Which of 9 crystals of space group Pm that contain phosphorus has an effective hole mass of 0.42 mₑ, within 0.01 mₑ? To find out, the effective hole mass is calculated with PBEsol in VASP, one candidate at a time. From earlier calculations, the minimum direct gap of each candidate is already known:

| candidate | minimum direct gap (eV) |
|---|---|
| Ga6SbAsP4 | 0.44 |
| Ga5In3P8 | 1.05 |
| Al4Ga4SbP7 | 0.44 |
| Al7GaP8 | 1.73 |
| Ga2Sb2As3P | 0.79 |
| In6AsP5 | 0.36 |
| AlGa2InP4 | 1.46 |
| AlGa2In3P6 | 1.11 |
| AlGa7As5P3 | 0.95 |

Among crystals of space group Pm that contain phosphorus, a larger minimum direct gap has mostly gone with a larger effective hole mass in earlier results, and the search uses this to pick candidates.

First up is AlGa7As5P3, which gives 0.14 mₑ.

The value is below the target, so the next choice is Al7GaP8, with a larger minimum direct gap of 1.73 eV, and it gives 0.42 mₑ.

This is the crystal the search was looking for, found after two runs.